The task is to find the strain along [010] under uniaxial stress giving NiPt7Si7Ge (Pm) a transverse strain of 0.8 %, to within 0.1 %. Runs are done with PBE in VASP 6.6.1. Only the settings -2.4, -1.2, +1.2 and +2.4 % are available for runs.

The first result, at +1.2 %, is -0.4 %. It is known that a crystal that is stretched in one direction usually shrinks across it. With the value too low, the next setting is -2.4 %, and it gives 0.9 %. The result meets the target of 0.8 % within tolerance, and the search is complete. Between the runs, linear interpolation places exactly 0.8 % at about -2.12 %.